**Screening single layers for a chosen value of electron affinity**

Which of these 11 single layers has an electron affinity of 3.21 eV, within 0.10 eV? I answered this with WC calculations in GPAW, one candidate after another. Before these calculations I relaxed the structures with r2SCAN. The band gap of each candidate is known from earlier calculations:

```
candidate     band gap (eV)
Sn2SeS3               1.038
Sb2Te3                0.646
AlTe                  1.874
SiAs                  1.815
HfSn3Se2S6            0.455
W2MoTe2Se2S2          1.379
Sc2Ge2S5              0.946
ZrHfS4                1.062
AlSe                  1.986
CdPb2Br6              2.913
ZrSn2S6               0.927
```

The choice is guided by earlier results for single layers, where a larger band gap has mostly come with a smaller electron affinity. My first calculation is for W2MoTe2Se2S2. The result is 3.78 eV. That is too high, so I take a crystal with a larger band gap: SiAs, with 1.815 eV. It gives 3.54 eV. Too high, so I move to a larger band gap and pick AlSe (1.986 eV). The result is 3.31 eV. I stopped here, since this crystal fits the target of 3.21 eV.